Al2CoRu (P4/mmm): adjusting strain along [001] under uniaxial stress to obtain a required Fermi velocity

At which strain along [001] under uniaxial stress does the Fermi velocity of Al2CoRu (P4/mmm) reach 3.58 ×10⁵ m/s, within 0.02 ×10⁵ m/s? This is determined here through PBEsol calculations in the unnamed code. Results can be obtained at -3, -1.5, 0, +1.5 and +3 %. Intermediate or additional settings are not available.

A first calculation is made at 0 %, with the result 3.86 ×10⁵ m/s. A second run is needed to find the direction, the first value being too high. It is made at -1.5 % and gives 3.73 ×10⁵ m/s. On a linear estimate from the last two runs, about -3.2 % is required. The run at -3 %, closest to this, gives 3.58 ×10⁵ m/s. This meets the target within the tolerance. The search concludes after three runs.